## Finding the pressure that gives NaScO2 (R-3m) the wanted volume per atom

The aim is to locate the pressure for which NaScO2 (R-3m) has a volume per atom of 11.339 Å³, accurate to 0.040 Å³, and Quantum ESPRESSO calculations at the PBEsol level serve this purpose. Because runs can be performed only at 0, 2, 4 and 8 GPa, the discussion that follows is confined to these settings.

The first run, at 4 GPa, gives 11.146 Å³. The result so far was too low, and since pressure lowers the volume per atom, the next run used 0 GPa, which gave 11.535 Å³. The last two results, joined by a straight line, point to a setting of about 2.0 GPa. The nearest one, 2 GPa, gives 11.332 Å³. This value is within the tolerance of the target, so no further runs were needed, and the search was complete after three runs.